To establish the pressure at which the change in volume per atom of Si2GeO6 (C222) equaled -6.4 % to within 0.3 %, a series of rigid-ion Morse calculations was run in LAMMPS 22 Jul 2025. Only the settings 3, 6, 9 and 12 GPa were available for the calculations.

A first calculation was performed at 6 GPa and yielded -4.3 %. As the value lay above the target and its dependence on the setting was not yet known, a second point at 12 GPa was calculated. It gave -8.0 %. A linear estimate from the last two runs placed the target near 9.4 GPa. The run at 9 GPa, the closest available setting, yielded -6.2 %. The result was accordingly accepted as matching the target of -6.4 %, and the search was stopped.